Among 13 crystals of space group R3 that contain oxygen, I looked for one with a band gap of 6.954 eV, give or take 0.100 eV. Each candidate was calculated separately with HSE06 in VASP 6.6.1. For the geometries, I used structures that had already been relaxed with LDA, a different method. Known mean atomic mass for all candidates:

| candidate | mean atomic mass (u) |
|---|---|
| MgZnSi2O6 | 24.2 |
| AlIn3O6 | 46.7 |
| MgZnGe2O6 | 33.1 |
| HfTiMn2O6 | 43.2 |
| ScAlGa2O6 | 30.7 |
| ScAlGaInO6 | 35.2 |
| SrSc2TiO6 | 32.1 |
| ScAl2GaO6 | 26.5 |
| MgHf2ZnO6 | 54.3 |
| MgZnSn2O6 | 42.3 |
| Sc2AlBiO6 | 42.2 |
| AlGa2InO6 | 37.7 |
| Mg2TiGeO6 | 26.5 |

Looking at earlier results for crystals of space group R3 that contain oxygen, those with a higher mean atomic mass tend to have a smaller band gap. I used that to pick candidates. First up: MgZnGe2O6, with a band gap of 5.163 eV. Too low means going to a lower mean atomic mass. For MgZnSi2O6 (mean atomic mass 24.2 u) the result is 6.929 eV. This one meets the target of 6.954 eV, so the search ends here after two runs.